# Which of the sheets that contain selenium comes closest to a target electron affinity?

Which of 14 sheets that contain selenium has an electron affinity of 5.05 eV, within 0.07 eV? The electron affinity is calculated with r2SCAN+rVV10 in VASP, one candidate at a time. The structures were not relaxed with the same method: that step was done earlier with PBE+D3(BJ).

Before the search, we gather the band gap of each candidate from earlier calculations into a table.

| candidate | form | band gap (eV) |
|---|---|---|
| Hf2TeSe3 | 2 layers | 0.15 |
| Al2SeS | single layer | 2.37 |
| GeSnSe4 | 2 layers | 0.36 |
| Bi2TeSe2 | 2 layers | 0.97 |
| GeAsSe | single layer | 2.21 |
| Bi5SbTe8Se | 2 layers | 0.61 |
| ZrSnSe2S2 | 2 layers | 0.00 |
| Sb2TeSe2 | 2 layers | 0.61 |
| MoSe2 | parallel, Se over Se | 1.51 |
| As2Se3 | 3 layers | 0.54 |
| Bi2Se2S | turned 180°, Se over Bi | 0.81 |
| ZrSe3 | single layer | 0.49 |
| Sc2CdSe4 | single layer | 1.57 |
| In2TeSe | 2 layers | 1.16 |

Among sheets that contain selenium, a larger band gap mostly goes with a smaller electron affinity, according to earlier results. This helps us choose the next candidate.

For the first candidate, GeAsSe, we obtain an electron affinity of 3.73 eV. Too low. We therefore choose Bi2Se2S, whose band gap is smaller (0.81 eV), and find 5.05 eV. This is the crystal we were looking for, so the search ends after two runs.